This search aims to find the pressure at which Mo2SiGe3 (Pm) attains a lattice parameter b of 3.3735 Å, to within 0.0040 Å, using PBEsol calculations in GPAW. Only the settings 0, 5, 10 and 15 GPa were available for the calculations, and any answer must be drawn from them.

The first run, at 0 GPa, gives 3.4066 Å. The value so far was too high. Because pressure usually shortens the lattice parameters, the next run used 10 GPa, which gave 3.3473 Å. The straight line through the two latest points crosses the target at about 5.6 GPa, and the nearest available setting, 5 GPa, yields 3.3752 Å. The value is therefore acceptable, and the search concludes after three runs in total.